The question here is which of 10 films that contain tin has an electron affinity of 3.7 eV, within 0.1 eV. We calculate the electron affinity for one candidate at a time with r2SCAN in the unnamed code.

The table below lists the band gap for each candidate, as found in earlier calculations.

| candidate | crystal structure | film | band gap (eV) |
|---|---|---|---|
| IrSnSe(100) | P2_1/c | 11.8 Å | 0.284 |
| SnPb3O6(11-20) | R-3 | 11.9 Å | 1.163 |
| Ba2SnPbO6(100) | I4/m | 5.9 Å | 1.502 |
| SnO2(001) | Pbcn | 10.5 Å | 1.144 |
| MgSn2Pb2Se5(100) | Imm2 | 8.3 Å | 1.256 |
| SiGe3Sn2(11-20) | P3m1 | 6.3 Å, H-capped | 1.462 |
| BeAg2SnSe4(100) | I-4 | 8.8 Å | 1.182 |
| ZnSnSbAs(11-20) | R3m | 8.5 Å | 0.468 |
| SrCdSnH2(11-20) | P3m1 | 14.2 Å | 0.480 |
| Li2SnF6(10-10) | P-31m | 8.7 Å | 6.513 |

For films that contain tin, earlier results suggest that the band gap and the electron affinity tend to move in opposite directions: a larger band gap mostly means a smaller electron affinity. That guides which candidate to try. Our first calculation is for SiGe3Sn2(11-20). The result is 3.3 eV. Too low, so the next candidate should have a smaller band gap. We take SrCdSnH2(11-20) (0.480 eV) and get 3.7 eV. This crystal meets the target of 3.7 eV within the tolerance, and the search ends.